# Search over pressure for a target lattice parameter c in SiSnSbN (P3m1)

At which pressure does the lattice parameter c of SiSnSbN (P3m1) come to 7.8212 Å, within 0.0200 Å? We answer this with calculations using LDA in CP2K. Runs are possible only at 0, 2, 4 and 6 GPa, and the search therefore stays within this set.

We begin with a run at 0 GPa. It gives 8.0746 Å. The current value is too high. Since pressure usually shortens the lattice parameters, the search moves to 4 GPa, which gives 7.6979 Å.

The last two runs define a line that meets the target at roughly 2.7 GPa. We take the nearest setting, 2 GPa, and get 7.8247 Å. With this result inside the tolerance around the target of 7.8212 Å, the search concludes after three runs.